**Target mean nearest-neighbour distance within a set of crystals that contain phosphorus**

Which of 9 crystals that contain phosphorus has a mean nearest-neighbour distance of 2.479 Å, within 0.008 Å? We calculate the mean nearest-neighbour distance for one candidate at a time, with PBEsol in GPAW. The candidates and their known mean atomic masses are listed below.

\begin{tabular}{lrr}
\hline
candidate & structure & mean atomic mass (u) \\
\hline
Sc3Ir2RuP3 & Amm2 & 79 \\
Ga2In2SbAs2P & C2 & 84 \\
Na3PS4 & I-43m & 29 \\
AlBiAsP & Pmm2 & 85 \\
Rb5PI2 & P4/mmm & 89 \\
LiPSe2 & C2/m & 49 \\
BaPO3 & I4/mmm & 43 \\
ZrCu2P2 & P-3m1 & 56 \\
ZnSiAsP & I2\_12\_12\_1 & 50 \\
\hline
\end{tabular}

In earlier results for crystals that contain phosphorus, the mean nearest-neighbour distance is mostly larger where the mean atomic mass is higher. This is used to pick candidates.

Starting with ZrCu2P2, we obtain a mean nearest-neighbour distance of 2.356 Å. Too low. We move to a higher mean atomic mass and take Ga2In2SbAs2P (84 u), which gives 2.482 Å. This is the crystal that was looked for, and the search ends.